### Search among crystals that contain scandium for a crystal with a given effective hole mass

The aim is to find, among 9 crystals that contain scandium, a crystal whose effective hole mass is within 0.060 mₑ of 2.776 mₑ. Each candidate is calculated in turn with r2SCAN+rVV10 in the unnamed code. Earlier calculations give the following values of band gap for the candidates.

```
candidate,structure,band gap (eV)
ScInO3,R-3,3.9
Sc2Ge2Te4Se,Cm,0.7
ScPbPI2,P-6m2,1.0
Sc2Ge2Te5,P-3m1,0.8
Sc2SnTe4,R-3m,0.5
ScAlGa2O6,P-6m2,3.3
Sc4Te2Se3S,Cm,0.5
ScTaO4,Pnc2,4.1
YScInN3,I4mm,1.0
```

For crystals that contain scandium, earlier results indicate that the effective hole mass is mostly larger where the band gap is larger. This guides the choice.

First, ScPbPI2 is calculated, giving 1.061 mₑ. The value falls short of the target, so ScTaO4, with a larger band gap of 4.1 eV, comes next and gives 2.772 mₑ. After two runs, ScTaO4 meets the target with 2.772 mₑ.